# Screening crystals of space group P-4m2 for a target lattice parameter a

Calculations with rVV10 in VASP are run on 12 crystals of space group P-4m2 in turn. The aim is a lattice parameter a of 4.062 Å. The tolerance is 0.060 Å. The following table lists the mean atomic mass of the candidates, which is already known.

| candidate | mean atomic mass (u) |
|---|---|
| Pb2TeO | 139.5 |
| Pb2SO | 115.6 |
| TaW7 | 183.5 |
| ZnCoS2 | 47.1 |
| W7Mo | 172.9 |
| HfTiN2F2 | 48.7 |
| ZnCoSe2 | 70.6 |
| TaSiGe2 | 88.6 |
| GaInP2 | 61.6 |
| ZrHfN2F2 | 56.0 |
| CdCoSe2 | 82.3 |
| Pb2SeO | 127.3 |

In earlier results for crystals of space group P-4m2, the mean atomic mass and the lattice parameter a mostly rise together. Candidates with a higher mean atomic mass are therefore expected to have a larger lattice parameter a. This guides the choice.

1. The first candidate is ZrHfN2F2. Its lattice parameter a comes out as 3.684 Å.
2. The value falls short of the target. A crystal with a higher mean atomic mass is chosen next: CdCoSe2, at 82.3 u. It gives 4.344 Å.
3. From the two latest results, a linear estimate puts the target at a mean atomic mass of 71.1 u. The next candidate is ZnCoSe2, whose mean atomic mass is 70.6 u. The calculation gives 4.030 Å.

The target of 4.062 Å is met by this crystal. The search stops after three runs.